**Screening crystals that contain silicon for a target mean nearest-neighbour distance**

SevenNet-l3i5 calculations in SevenNet, done one candidate at a time, are used to find which of 15 crystals that contain silicon has a mean nearest-neighbour distance within 0.0300 Å of 2.4637 Å. The table gives the known mean atomic mass of every candidate.

| candidate | structure | mean atomic mass (u) |
|---|---|---|
| TiSiO4 | Pmma | 23 |
| ZrSi2SnO8 | I-4m2 | 33 |
| ZnSiN2 | R3m | 30 |
| CaPd2Si2 | I4/mmm | 62 |
| FeCo2Si6 | P-3m1 | 38 |
| Co2Ni3Si10 | R-3m | 38 |
| NiPt3Si2Ge2 | Pm | 106 |
| TiV3Co4Si4 | Pm | 46 |
| HfTiNbVSi8 | Cm | 50 |
| Si3Ge5 | P3m1 | 56 |
| SiGe3 | P3m1 | 61 |
| SiGe5 | I-4m2 | 65 |
| WMoSi4 | P2_1/m | 65 |
| HfSiGeSnO8 | I-4 | 44 |
| SiSn | Cm | 73 |

Earlier results for crystals that contain silicon show that those with a higher mean atomic mass mostly have a larger mean nearest-neighbour distance, and we use this to guide the choice.

The first candidate is HfSiGeSnO8, and its mean nearest-neighbour distance comes out as 1.7957 Å. The value is too low. SiSn, whose mean atomic mass is higher at 73 u, comes next and gives 2.5074 Å. The result is too high. Going to a lower mean atomic mass leads us to SiGe5 (mean atomic mass 65 u), with a result of 2.4559 Å. This crystal meets the target within the tolerance, and no further candidates need to be checked.